### Band gap of Na2CO3 (C2/m) as a function of biaxial strain in the (001) plane

The question addressed here is at which biaxial strain in the (001) plane the band gap of Na2CO3 (C2/m) comes to 4.84 eV within 0.01 eV. Calculations with r2SCAN in VASP 6.6.1 provide the answer. Runs can be carried out at -1.5, 0, +1.5 and +3 %, and at no other setting.

At 0 %, the initial run gives 4.91 eV.

The result lies above the target. Since one run alone does not indicate the direction, a second run follows at +3 %, giving 4.84 eV. This is within the tolerance, and the search ends after two runs.